## Search over strain along [11-20] under uniaxial stress for a given uniaxial stress in KScTeS (R3m)

PBE calculations in VASP are used to find at which strain along [11-20] under uniaxial stress the uniaxial stress of KScTeS (R3m) equals 0.61 GPa, within 0.09 GPa. The accessible settings are limited to -1.5, -0.75, +0.75 and +1.5 %, and no intermediate values can be run.

A first run at −0.75 % yields −0.47 GPa. At this stage the value is too low. Given that more stretching needs more tensile stress, +0.75 % is the setting to try next, and it gives 0.45 GPa. A run further on, at +1.5 %, follows because the last step went the right way but stopped short. It gives 0.89 GPa. Between the neighbouring settings +0.75 % and +1.5 % lies the target of 0.61 GPa, but neither result is within the tolerance. The nearest result belongs to +0.75 %, at 0.45 GPa. Interpolating linearly between the two gives about +1.02 % as the point where the target would be reached.